We ask at which share of Zn replaced by Cd the mean nearest-neighbour distance of Zn5Te2Se2S (Cm) reaches 2.61 Å, within 0.01 Å, and answer with PET-OMat-S calculations in UPET. Runs are available at 0, 20, 60, 80 and 100 % and at no other setting.

The first run, at 0 %, gives 2.48 Å.

Because the first run sits at an extreme setting and falls short of the target, every remaining candidate lies on one side of it. The next run uses 60 % and yields 2.57 Å.

The linear estimate from the last two runs points to about 87 %, so we run at 80 %, the closest available setting. It yields 2.61 Å.

With this the search reaches 2.61 Å within the tolerance and stops.